### Screening crystals that contain lead for a prescribed formation energy

The aim is to find, among 12 crystals that contain lead, a crystal whose formation energy is -0.88 eV/atom within 0.10 eV/atom. Each candidate is calculated in turn with PBEsol in VASP. Earlier calculations provide the volume per atom for every candidate. The following table collects these values.

\begin{tabular}{lrr}
\hline
candidate & structure & volume per atom (Å³) \\
\hline
Pb5S4O & I4/mmm & 24.046 \\
KPb2IO6 & Fm-3m & 15.081 \\
Ca2MnPbO6 & I4/m & 11.973 \\
Cd2PbS3 & Cc & 27.159 \\
SrSc2PbO6 & P4/mmm & 13.676 \\
PbGeO3 & cubic perovskite & 11.336 \\
ZrTiPb2Se6 & Cm & 27.488 \\
CdPb3Se4 & Pm-3m & 26.975 \\
InPb & CsCl type & 27.931 \\
KPbBr3 & cubic perovskite & 40.300 \\
HfPbO3 & P4mm & 14.010 \\
Au12Pb3Sb & Fmm2 & 20.162 \\
\hline
\end{tabular}

The choice of candidates is guided by earlier results for crystals that contain lead. In these, the formation energy is mostly higher when the volume per atom is larger. The first calculation, for ZrTiPb2Se6, gives -0.75 eV/atom. The value lies above the target. The next choice is CdPb3Se4, with a smaller volume per atom of 26.975 Å³. It gives -0.49 eV/atom. Contrary to the expected trend, CdPb3Se4 lies further from the target. The volume per atom alone does not decide the outcome. Since the value is too high, Au12Pb3Sb is taken next for its smaller volume per atom of 20.162 Å³. The result is 0.00 eV/atom. Against expectation, the result for Au12Pb3Sb is further from the target. The volume per atom gives only a rough guide. Since the value is too high, PbGeO3 is taken next for its smaller volume per atom of 11.336 Å³. The result is -1.45 eV/atom. The last two results, joined by a straight line, point to a volume per atom of about 14.806 Å³. KPb2IO6 is nearest among those left (15.081 Å³) and gives -0.94 eV/atom. The crystal therefore meets the target. No further candidates were examined.